Runs with PBEsol in VASP 6.6.1 determine at which biaxial strain in the (0001) plane the band gap of Cr2O3 (R-3c) comes to 1.077 eV, within 0.020 eV. Runs are possible only at the following settings: -3, -2, -1 and 0 %.

At −2 % the result is 1.205 eV. Too high. With one run the direction is unknown, so a second run is made at −3 %: 1.085 eV. The result is within the tolerance, and the search stops.